The aim here is a density of 5.70 g/cm³ for ZnSe (wurtzite), to within 0.01 g/cm³, by adjusting the pressure. Each trial is a calculation with LDA in Quantum ESPRESSO 7.5. It helps to keep in mind that the calculations cover just 0, 1, 2, 3 and 4 GPa, and nothing beyond these settings.

We begin at 0 GPa, which gives 5.56 g/cm³. With the current result too low, physics offers a clear hint: pressure raises the density. Following that hint, the search moves to 2 GPa, which gives 5.70 g/cm³. This is close enough to the target of 5.70 g/cm³, so the search stops after two runs.